Using GPAW at the GLLB-SC level, we search for the share of S replaced by Se at which ZrHf3S8 (single layer) attains a band gap of 2.445 eV, to within 0.050 eV. Prior to these calculations, all structures were relaxed using r2SCAN. No settings other than 0, 12.5, 62.5, 75 and 100 % were included in the calculations.

A first run is performed at 75 % and gives 1.488 eV.

As the result lies below the target and the direction of change is not yet known, a second calculation is carried out at 100 %. It gives 1.426 eV.

The last step moved in the wrong direction, so the next run is at 62.5 %, on the other side. It gives 1.500 eV.

The direction of the last step was correct but its size too small. Continuing to 12.5 % gives 2.154 eV.

The last step went the right way but stopped short of the target, so 0 % is tried next, returning 2.464 eV.

As this matches 2.445 eV within the tolerance, the procedure is complete after five runs.

The table below collects every run reported here, in the sequence in which it was performed.

```
share replaced (%)  band gap (eV)
75                          1.488
100                         1.426
62.5                        1.500
12.5                        2.154
0                           2.464
```